# Search over pressure for the lattice parameter a of ZrSiC2 (P3m1)

The question is which pressure brings the lattice parameter a of ZrSiC2 (P3m1) to 3.243 Å, within 0.003 Å. It is answered with PET-OMat-S+D3(BJ) in UPET. Values are available at 0, 3, 6 and 9 GPa. Other settings have no entries.

At 0 GPa, the first run gives 3.303 Å. The value so far is too high. Since pressure usually shortens the lattice parameters, the next run uses 6 GPa. It gives 3.261 Å. By a straight line through the last two points, the target lies at about 8.6 GPa. Nearest setting: 9 GPa. Result: 3.243 Å. This is within the tolerance. The search ends here.